Which of 10 crystals that contain palladium has a basal-plane product of resistivity and mean free path of 8.14 ×10⁻¹⁶ Ω m², within 0.20 ×10⁻¹⁶ Ω m²? Candidates are calculated one at a time with PBEsol in VASP 6.6.1.

Earlier calculations give the Fermi velocity of each candidate:

| candidate | structure | mean Fermi velocity (×10⁵ m/s) |
|---|---|---|
| TaPd3 | I4/mmm | 5.3 |
| CoNi2Pd | I-4m2 | 2.7 |
| NiPdSn2 | P-3m1 | 7.5 |
| AuPd | P4/mmm | 5.1 |
| AuPdSnBi | P3m1 | 9.1 |
| FePd3 | P4/mmm | 4.5 |
| Ni2Pd | P-3m1 | 2.6 |
| TaPd | P4/nmm | 4.5 |
| GaAuPdSb | P3m1 | 8.5 |
| InAu2Pd | P3m1 | 7.5 |

Earlier results for crystals that contain palladium indicate that those with a higher Fermi velocity mostly have a larger basal-plane product of resistivity and mean free path, and the search uses this.

Run 1: Ni2Pd, giving 4.45 ×10⁻¹⁶ Ω m².

The result lies below the target, so the search moves to a higher Fermi velocity. TaPd3, at 5.3 ×10⁵ m/s, gives 13.99 ×10⁻¹⁶ Ω m².

Since the value is too high, the next candidate is CoNi2Pd, whose Fermi velocity is lower (2.7 ×10⁵ m/s). Result: 5.70 ×10⁻¹⁶ Ω m².

Too low. A candidate with a higher Fermi velocity is next, FePd3 (4.5 ×10⁵ m/s), which gives 5.79 ×10⁻¹⁶ Ω m².

This is too low, so the next candidate has a higher Fermi velocity: AuPd, with 5.1 ×10⁵ m/s. It gives 8.17 ×10⁻¹⁶ Ω m².

The crystal therefore meets the target 8.14 ×10⁻¹⁶ Ω m², which completes the search.